At which share of Se replaced by S does the mean nearest-neighbour distance of Ga2AgAsSe2 (I-4m2) come to 2.438 Å, within 0.005 Å? To answer this, WC calculations are run in SIESTA at several settings. No run can be made at settings other than 0, 25, 50, 75 and 100 %.

A first run is made at 75 %. It gives 2.400 Å. This is below the target, and a single run does not show which way to move, so a second run is made at 100 %. It gives 2.394 Å.

The change went the wrong way. Moving to the other side, to 50 %, gives 2.409 Å. The last step helped without going far enough, so the search goes on to 25 %. There the result is 2.435 Å. That is close enough to the target of 2.438 Å, and the search stops after four runs.